Which of 9 crystals of three elements has a maximum zone-centre phonon frequency without LO shift of 556.5 cm⁻¹, within 10.0 cm⁻¹? To answer this, the maximum zone-centre phonon frequency without LO shift is calculated candidate by candidate at the PBE+D3(BJ) level using VASP.

Previously computed values of the mean nearest-neighbour distance are collected for all candidates in the following table.

```
candidate  structure  mean nearest-neighbour distance (Å)
ZnSnO2          I4mm                               2.1079
AlB3As4         Imm2                               2.0108
BeSnS2            Cm                               2.1979
Sc2TeSe2         R3m                               2.7274
ScAgCl4         P2/m                               2.5235
SnPbAs2          R3m                               2.6677
GePbP2          P3m1                               2.4169
BiIO          P4/nmm                               2.6917
GaCuI4          C2/m                               2.8041
```

Among crystals of three elements, previous calculations show that a larger mean nearest-neighbour distance generally accompanies a lower maximum zone-centre phonon frequency without LO shift. The selection is informed by this correlation. The initial calculation, for GePbP2, returns a maximum zone-centre phonon frequency without LO shift of 404.8 cm⁻¹. With the value too low, a smaller mean nearest-neighbour distance is sought, and BeSnS2 (2.1979 Å) is selected. It returns 562.2 cm⁻¹. The target is reproduced within the tolerance, and this crystal is accordingly selected.